The aim is to find the biaxial strain in the (001) plane at which AlSb (zinc blende) has a density of 4.307 g/cm³, to within 0.009 g/cm³. Calculations were carried out with PBEsol in Quantum ESPRESSO. The available settings are limited to -1.5, 0, +1.5 and +3 %.

The value obtained at 0 %, the starting point, is 4.236 g/cm³.

The result up to this point is too low. Given that stretching a crystal usually lowers its density, the setting -1.5 % is taken next, and it gives 4.303 g/cm³. This value meets the target within the tolerance, and the search is therefore complete.